### Crystals that contain tantalum with a chosen formation energy

Among 11 crystals that contain tantalum, one is wanted with a formation energy of -2.4732 eV/atom, give or take 0.0500 eV/atom. The formation energy comes from MS2 calculations in VASP 6.6.1, run for one candidate at a time.

Each candidate's mean atomic mass is already available, as listed here.

| candidate | structure | mean atomic mass (u) |
|---|---|---|
| Ta3Mo5 | Pmmm | 127.82 |
| TaMo | P4/nmm | 138.45 |
| TaMoSi | P-62m | 101.66 |
| TaNbW2 | P4/mmm | 160.38 |
| HfTaNbN3 | P3m1 | 82.39 |
| K4Ta3NbS12 | R3m | 58.84 |
| ZrTa3C4 | Pm-3m | 85.26 |
| TaNb | Cmmm | 136.93 |
| Ta3VC4 | Pm-3m | 80.23 |
| Ta2AlRu3 | P4/mmm | 115.35 |
| Li2TaVO6 | P4/m | 34.18 |

Among crystals that contain tantalum, a higher mean atomic mass has mostly gone with a higher formation energy in earlier results. That is a useful guide for picking the next candidate.

The search starts with TaMoSi, which gives -0.4605 eV/atom. That is above the target. Next comes Li2TaVO6, with a lower mean atomic mass of 34.18 u, and it gives -2.4883 eV/atom. So this is the crystal in question, and the search stops after two runs.